### The minimum direct gap of crystals of space group Fm-3m that contain chlorine and the search for a given value

Among 13 crystals of space group Fm-3m that contain chlorine, I looked for one with a minimum direct gap of 4.74 eV, within 0.10 eV, calculating the minimum direct gap with LAK in VASP for one candidate at a time. The mean atomic mass is already known for every candidate and is listed below:

| candidate | mean atomic mass (u) |
|---|---|
| Cs2PtCl6 | 74.84 |
| K2SnCl6 | 45.51 |
| Cs2PbCl6 | 76.19 |
| Cs2NaInCl6 | 61.63 |
| Cs2AgAsCl6 | 66.13 |
| RbK2SbCl6 | 49.81 |
| Cs2AgSbCl6 | 70.81 |
| Cs2AgBiCl6 | 79.54 |
| Cs2NaYCl6 | 59.04 |
| Cs2ScAgCl6 | 63.13 |
| Cs2SnCl6 | 66.36 |
| RbK2ScCl6 | 42.13 |
| Cs2NaLaCl6 | 64.04 |

Among crystals of space group Fm-3m that contain chlorine, a higher mean atomic mass has mostly gone together with a smaller minimum direct gap in earlier results, and this guided the search.

The first calculation, for Cs2SnCl6, gave 3.32 eV.

As the value was too low, I moved to RbK2SbCl6, whose mean atomic mass of 49.81 u is lower. It gave 3.79 eV.

That is too low, so I took a crystal with a lower mean atomic mass next: RbK2ScCl6, with a mean atomic mass of 42.13 u. It gave 4.79 eV.

This crystal is therefore the one sought, found after three runs.